Goal: a phonon-limited hole mobility at 300 K across the stress of 44.47 cm²/(V s) for ZnS (zinc blende), within 0.60 cm²/(V s), set by strain along [001] under uniaxial stress. All runs are r2SCAN calculations in VASP 6.6.1. The mobility also draws on other calculations: HSE06 bands from VASP, and GGA electron–phonon couplings from Quantum ESPRESSO. Calculations can be set up at -3, -2, -1 and 0 % and at no other settings.

A first calculation at -3 % yields 56.29 cm²/(V s). The first run already used a setting at the end of the range, and its value came out too high. That leaves only the settings on one side of it, so the next run uses -1 %. It gives 45.95 cm²/(V s). The last step went the right way but not far enough. The next run, at 0 %, gives 44.21 cm²/(V s). With this result inside the tolerance, the search ends. It took three runs. Between the runs, interpolation gives about -0.15 % for exactly 44.47 cm²/(V s).